The question here is which of 12 crystals of space group P4/mmm has a density of states near the Fermi level of 0.12 states/eV per atom, within 0.03 states/eV per atom. I calculated the density of states near the Fermi level for one candidate at a time with PBEsol in GPAW 26.7.0.

For each candidate, the mean nearest-neighbour distance was already available from earlier calculations. These values are as follows.

```
candidate,mean nearest-neighbour distance (Å)
NbInNi2,2.629
Al2SbP,2.687
InH2F,1.945
Al4Ni3Cu,2.485
PdPt,2.752
CaMgH4,2.146
KVO2,2.233
HgSiSb2,3.030
LuGa2Pt,2.859
Nb2CuRu,2.706
WMoSi2Ge2,2.626
SbO2F,1.936
```

Among crystals of space group P4/mmm, a larger mean nearest-neighbour distance has mostly gone with a higher density of states near the Fermi level in earlier results. This guided the choice of candidates.

I began with Nb2CuRu, which gave 0.81 states/eV per atom.

To bring the value down, I chose KVO2, whose mean nearest-neighbour distance is smaller at 2.233 Å. Its result was 0.68 states/eV per atom.

The value was too high. SbO2F has a smaller mean nearest-neighbour distance (1.936 Å) and gave 0.13 states/eV per atom.

This crystal is the one that was sought, and the search ended after three runs.